The task is to find, among 12 crystals that contain gallium, one with a Young's modulus of 60.03 GPa ± 7.00 GPa. Candidates are calculated one after another with MACE-MPA-0 in MACE.

Before the search starts, the formation energy of the candidates is already available from earlier calculations. The values are collected here.

| candidate | structure | formation energy (eV/atom) |
|---|---|---|
| Ta12Ga3Ge | Fm-3 | -0.1586 |
| YAl4GaN6 | C2 | -0.9998 |
| ScAlGa3InN6 | Cm | -0.7027 |
| Lu2GaInO6 | P-6m2 | -2.8370 |
| Al6GaInN8 | C2/m | -0.8189 |
| AlGa | Aem2 | 0.0742 |
| AlGaIn6Te7S | Cm | -0.3603 |
| Al2Ga4As5P | P1 | -0.4132 |
| MgGa2O4 | R3m | -2.2724 |
| Ga5AsP2N2 | I-4m2 | -0.2272 |
| MgGa2P2 | R-3m | -0.3914 |
| Zr3TiAl3Ga | Pm | -0.4336 |

For crystals that contain gallium, earlier results suggest that the formation energy and the Young's modulus mostly move in opposite directions. Candidates with a higher formation energy are therefore expected to have a lower Young's modulus.

Candidate 1 is YAl4GaN6, giving 229.15 GPa.

The value is too high. We move to a higher formation energy and take AlGa (0.0742 eV/atom), which gives 43.52 GPa.

Assuming a linear relation through the last two results, the target corresponds to a formation energy of about -0.0213 eV/atom. The remaining candidate closest to this is Ta12Ga3Ge, with a formation energy of -0.1586 eV/atom, and it yields 179.54 GPa.

The search is concluded at this step. Given the rule that guided it and the values obtained, the formation energy sought lies between -0.1586 eV/atom and 0.0742 eV/atom. Among the candidates that have not been tried, there is none in this range. For comparison, the closest result was that of AlGa, at 43.52 GPa, after three runs in total.